Calculations with rev-vdW-DF2, performed in VASP 6.6.1 for one candidate at a time, are used to find which of 9 crystals that contain iron has a volume per atom of 24.5 Å³ to within 0.1 Å³.

As a basis for the selection, the table lists the previously known mean atomic mass of each candidate.

```
candidate,mean atomic mass (u)
TaFeSe4 (P-6m2),92.1
FeCoPI (Pmm2),68.2
Ca2FeClO3 (P4/nmm),31.3
Fe2SeI2O (P4mm),76.7
CrFeSe2 (P-4m2),66.4
NbFeTe4 (Pm),109.9
FeCl2 (R-3m),42.2
FeCoSe2 (P-4m2),68.2
FeCl2 (fluorite),42.2
```

Earlier results for crystals that contain iron show that those with a higher mean atomic mass mostly have a larger volume per atom. This guides the choice of candidates.

For Ca2FeClO3, the first candidate, the volume per atom comes out as 14.1 Å³. Since the result is too low, the search moves to a higher mean atomic mass. The candidate NbFeTe4, whose mean atomic mass is 109.9 u, gives 24.5 Å³. This result matches the target within the tolerance, so the crystal is the one being looked for. The search required two runs.